Mo2TeSe3 (P3m1): biaxial strain in the (0001) plane required for a target volume per atom

The task is to find the biaxial strain in the (0001) plane that brings the volume per atom of Mo2TeSe3 (P3m1) to 20.5 Å³, within 0.1 Å³, with PBE+D3(BJ) calculations in VASP. Calculations are available only at -3, -2, -1 and 0 %.

A first calculation at 0 % gives 20.8 Å³.

The result is too high, and because stretching a crystal usually gives it more volume, the search moves to -1 %, where the value is 20.4 Å³.

This falls within the tolerance, which concludes the search.